# A search of crystals that contain magnesium for a given band gap

The target is a band gap of 2.69 eV, within 0.20 eV, among 15 crystals that contain magnesium. Calculations with PBE in PySCF 2.15.1 were done for one candidate at a time. The crystal structures had already been relaxed with PBEsol before these calculations were done. Below is a table of the candidates with their mean atomic mass, which is already known.

| candidate | structure | mean atomic mass (u) |
|---|---|---|
| ErMg | CsCl type | 96 |
| MgZn3O4 | Pm-3m | 36 |
| Mg3P2 | P-3m1 | 27 |
| MgZnTe2 | P-4m2 | 86 |
| LuMg | CsCl type | 100 |
| MgO | rock salt | 20 |
| LaMg | CsCl type | 82 |
| Mg3AsP | P3m1 | 36 |
| MgZnS2 | P-4m2 | 38 |
| YMg | CsCl type | 57 |
| MgZnO2 | P-4m2 | 30 |
| MgS | rock salt | 28 |
| MgF2 | rutile | 21 |
| MgZnO2 | P4/mmm | 30 |
| Mg2ZnO3 | P-3m1 | 27 |

Among crystals that contain magnesium, previous results show that the band gap is mostly smaller where the mean atomic mass is higher, so the choice was guided by the mean atomic mass. For the first candidate, LuMg, the band gap is 0.00 eV. Since the result is too low, I moved to YMg, whose mean atomic mass is lower at 57 u, and this gives 0.00 eV. The result falls short of the target, so MgO was chosen for its lower mean atomic mass (20 u). It gives 4.62 eV. The value is above the target, so the next candidate has a higher mean atomic mass. This is MgZnS2 (38 u), which gives 2.63 eV. The result is within the tolerance of the target, which means this is the crystal being looked for. The search took four runs.